Here the question is which of 9 films with (10-10) faces reaches an electron affinity of 4.11 eV within 0.07 eV, answered by calculating one candidate at a time with HSE06@PBE in GPAW. Before these calculations, the structures had been relaxed with PBE. Each candidate's band gap has been obtained in earlier calculations. The values are summarised in the following table.

```
candidate        crystal structure                     film  band gap (eV)
AlN(10-10)                wurtzite                    8.1 Å           3.75
ZnTe(10-10)               wurtzite                    7.5 Å           2.54
MgZn3O4(10-10)                   –  11 Å, Mg at the surface           2.82
HgTe(10-10)                 P3_221                   11.0 Å           1.43
MgTe(10-10)                      –  12 Å, Te at the surface           3.19
MgO(10-10)                wurtzite                   11.5 Å           4.38
Pb3Te2Se(10-10)              P-3m1                   15.8 Å           1.06
GeC(10-10)                wurtzite         11.3 Å, H-capped           3.47
BP(10-10)                 wurtzite                   13.8 Å           1.25
```

Earlier results for films with (10-10) faces show that those with a larger band gap mostly have a smaller electron affinity. This trend guided the choice of candidates. Calculation starts with ZnTe(10-10), which gives 3.21 eV. Since the value is below the target, the next choice is HgTe(10-10), whose band gap is smaller at 1.43 eV. The result is 4.06 eV. This crystal is therefore the one sought, and the search ends here.